The aim is to find the biaxial strain in the (0001) plane at which AlN (wurtzite) has a band gap of 5.99 eV, to within 0.04 eV. I use G0W0@PBEsol in VASP. All calculations start from structures relaxed with PBEsol. Runs are available at -2, -1, 0, +1 and +2 % and at no other settings.

At 0 %, the result is 5.79 eV. This is too low. A single run does not tell me the direction, so I add a run at +2 % and get 5.37 eV. A linear estimate from the two latest runs gives about -1.0 %. The closest setting I can use is -1 %. It gives 6.01 eV. This meets the target within the tolerance, which ends the search after three runs.